# Search over strain along [0001] under uniaxial stress for a target band gap of Al2GaP3 (P3m1)

The target is a band gap of 2.14 eV for Al2GaP3 (P3m1), with a tolerance of 0.01 eV. The setting varied is strain along [0001] under uniaxial stress, and each point is calculated with G0W0@PBE in ABINIT 10.8.3. The calculations start from structures that had already been relaxed with PBEsol. Calculations are available only at 0, +1, +2 and +3 %.

Starting from +2 % gives 2.10 eV.

The value is too low, but a single point gives no direction. At 0 % the result is 2.16 eV.

A straight line through the last two runs reaches the target at about +0.7 %. The nearest available setting is +1 %, which gives 2.14 eV.

This is within the tolerance, so the search ends after three runs.